At what pressure does the mean nearest-neighbour distance of Li16Sb2N8O (R-3) reach 1.9943 Å, within 0.0030 Å? We answer this with calculations using PET-OMat-S in UPET 0.3.1. Only the following settings are available for runs: 0, 3, 6 and 9 GPa.

We begin at 9 GPa and obtain 1.9583 Å. Our current result is too low. We know that pressure usually brings the atoms closer together, and this tells us to move to 3 GPa. There the value is 1.9947 Å. This result is close enough to the target of 1.9943 Å, and we stop here after two runs.